The question: at which pressure does the volume per atom of CeRuPO (P4/nmm) reach 13.92 Å³, within 0.08 Å³? We answer it with LDA calculations in VASP 6.6.1. The setting is limited to a fixed set. It can take 0, 5, 10, 15 and 20 GPa, and nothing in between.

The first run is at 0 GPa. It gives 15.23 Å³. The value so far is too high. Since pressure lowers the volume per atom, the next setting is 10 GPa. It gives 14.31 Å³. The linear estimate from the last two runs is about 14.2 GPa. We take 15 GPa, the closest available setting. The result is 13.95 Å³. This is within the tolerance. The search ends after three runs.